## Screening crystals that contain iodine for a target band gap

Among 12 crystals that contain iodine, one with a band gap of 4.43 eV, within 0.20 eV, is sought. Calculations with LDA in GPAW 26.7.0 are run one candidate at a time.

We start from known values of the formation energy. Earlier calculations give them for all candidates, as listed below.

```
candidate,formation energy (eV/atom)
Cs2Cd2I3Br3 (R-3m),-1.3762
Pb4ICl7 (Pm),-1.2831
Ag2HgI4 (P-42m),-0.5185
Mg2PI (R-3m),-0.9307
SnH5CI3N2 (Amm2),-0.5726
Sr4ICl7 (Pm),-2.6631
Ag2ICl (R-3m),-0.4214
K2ICl (C2/m),-1.9327
Mg3ICl5 (P31m),-1.9717
Cs2FeAsI (Ima2),-0.4883
K2IBr (C2/m),-1.8813
Ba4ICl7 (Pm),-2.7268
```

We choose candidates using a trend in earlier results for crystals that contain iodine. In these, the band gap is mostly smaller when the formation energy is higher. The search begins with Ag2HgI4. Its band gap is 0.91 eV. The value falls short of the target. K2ICl, whose formation energy is lower at -1.9327 eV/atom, is calculated next. It gives 3.80 eV. A linear estimate from the last two results gives a formation energy of about -2.2410 eV/atom. The closest remaining candidate is Mg3ICl5, at -1.9717 eV/atom. It gives 4.56 eV. The value fits the target within the tolerance. The search ends after three runs.